This part concerns SiO2 (P6_222). Using LDA calculations in SIESTA 5.4.2, I search for the biaxial strain in the (10-10) plane at which its volume per atom is 13.36 Å³, give or take 0.03 Å³. I can only run calculations at the following settings: -1, 0, +1 and +2 %.

I started at 0 %, which gives 13.43 Å³. The value so far was too high. Since stretching a crystal usually gives it more volume, I moved to −1 %, on the side this points to, and obtained 13.30 Å³. The search stops here without success. Between the neighbouring settings −1 % and 0 %, the result passes the target of 13.36 Å³, but neither of them comes within the tolerance. Of the two, −1 % is closer, giving 13.30 Å³. Linear interpolation between their results puts the target at about −0.5 %.